**Tuning the mean nearest-neighbour distance of LaCuO2 (R-3m) by pressure**

Here we look for the pressure at which the mean nearest-neighbour distance of LaCuO2 (R-3m) equals 1.91 Å, within 0.01 Å, based on r2SCAN calculations in GPAW. Runs are available only at the following settings: 0, 4, 8 and 16 GPa.

A first run at 0 GPa yields 1.97 Å. Going to 8 GPa is the natural next step, because the value is too high and pressure usually brings the atoms closer together. The run at 8 GPa gives 1.93 Å. That moved in the right direction, though not far enough. The next run, at 16 GPa, gives 1.91 Å. The result lies within the tolerance, and the search is finished.

Here is the full list of runs, kept in the order in which they were made.

```
pressure (GPa)  mean nearest-neighbour distance (Å)
0                                              1.97
8                                              1.93
16                                             1.91
```